The target is a minimum direct gap of 3.561 eV for KBrO3 (R3m), with a tolerance of 0.010 eV. We vary the biaxial strain in the (0001) plane and compute each setting with PBEsol in VASP. Runs are possible only at 0, +1.2, +2.4 and +3.6 %, and the search therefore stays within this set.

The first run, at 0 %, gives 3.511 eV. The value from the first run is too low. That run used an extreme setting, so the search moves to the one side left open and tries +2.4 %. The result is 3.631 eV. Drawing a straight line through the last two results, we expect the target at about +1.0 %. The run at +1.2 %, the nearest setting, yields 3.568 eV. This lies within the tolerance, and the search ends after three runs.